Runs in the unnamed code with PBEsol are used to find the biaxial strain in the (001) plane at which the maximum zone-centre phonon frequency without LO shift of Co2P (antifluorite) comes to 401.67 cm⁻¹, to within 1.00 cm⁻¹. Runs are possible only at 0, +0.75, +1.5 and +2.25 %.

Starting at 0 %, the value comes out at 418.06 cm⁻¹. +1.5 % comes next and gives 401.81 cm⁻¹. The opening run, made at the end of the range, came out too high, which left only one direction to search. That is within the tolerance, so the search ends here.